Matching a required density within a set of crystals with the spinel structure that contain sulfur

This record addresses the following question: which of 12 crystals with the spinel structure that contain sulfur has a density of 2.932 g/cm³, within 0.100 g/cm³? The density is calculated for one candidate at a time with PBEsol in GPAW 26.7.0. For every candidate, the mean atomic mass is available in advance, as shown here.

| candidate | mean atomic mass (u) |
|---|---|
| Ga2CdS4 | 54 |
| Cr2FeS4 | 41 |
| Cr2HgS4 | 62 |
| CaTi2S4 | 38 |
| MgAl2S4 | 30 |
| Al2CdS4 | 42 |
| CaAl2S4 | 32 |
| MgIn2S4 | 55 |
| In2CdS4 | 67 |
| Fe2GeS4 | 45 |
| V2CuS4 | 42 |
| Lu2ZnS4 | 78 |

Among crystals with the spinel structure that contain sulfur, a higher mean atomic mass has mostly gone with a higher density in earlier results, and the search uses this as a guide. In2CdS4 is taken first. Its density comes out as 4.912 g/cm³. As the result exceeds the target, the next candidate should have a lower mean atomic mass. Cr2FeS4, with 41 u, yields 4.170 g/cm³. The value is above the target. Next comes a crystal with a lower mean atomic mass: MgAl2S4, at 30 u. Its result is 2.614 g/cm³. A linear estimate from the last two results places the target near a mean atomic mass of 32 u. The closest remaining candidate is CaAl2S4, at 32 u, which yields 2.541 g/cm³. The result for CaAl2S4 moved away from the target, contrary to the rule of thumb. The mean atomic mass therefore does not determine the outcome alone. Since the result is below target, CaTi2S4 is chosen for its higher mean atomic mass of 38 u. It gives 2.949 g/cm³. This value lies within the tolerance, which identifies the crystal sought. The search stops after five runs.